This memo covers a search through 10 crystals of space group I-42m for a net spin moment per atom of 0.308 μB, with a tolerance of 0.010 μB. I run PBEsol calculations in VASP on one candidate at a time.

For each candidate, the density of states near the Fermi level is known from earlier calculations:

| candidate | DOS within 0.2 eV of the Fermi level (states/eV per atom) |
|---|---|
| BaRu2PbO6 | 0.51 |
| CoCu2GeTe4 | 0.66 |
| Cu3BiO4 | 0.66 |
| FeCu2SnS4 | 0.40 |
| ZrTi2PbO6 | 0.57 |
| CoCu2GeSe4 | 0.55 |
| LaYFe2O6 | 0.63 |
| CoCu2GeS4 | 0.50 |
| CoCu2SnSe4 | 0.52 |
| MnCu2PtS4 | 0.62 |

Earlier results for crystals of space group I-42m show that those with a higher density of states near the Fermi level mostly have a smaller net spin moment per atom. This relation guides the choice among the candidates. The first candidate is MnCu2PtS4, with a net spin moment per atom of 0.197 μB. Since the result is below the target, I picked a crystal with a lower density of states near the Fermi level: ZrTi2PbO6, at 0.57 states/eV per atom. It gives 0.114 μB. The rule of thumb fails for ZrTi2PbO6, whose result is further from the target. I note that density of states near the Fermi level is not decisive and go on. Since the result is below the target, I picked a crystal with a lower density of states near the Fermi level: BaRu2PbO6, at 0.51 states/eV per atom. It gives 0.327 μB. A straight line through the last two results puts the target at a density of states near the Fermi level of about 0.52 states/eV per atom. Of the remaining candidates, CoCu2SnSe4 comes nearest (0.52 states/eV per atom), and it gives 0.305 μB. This is the crystal I was looking for, so the search ends here.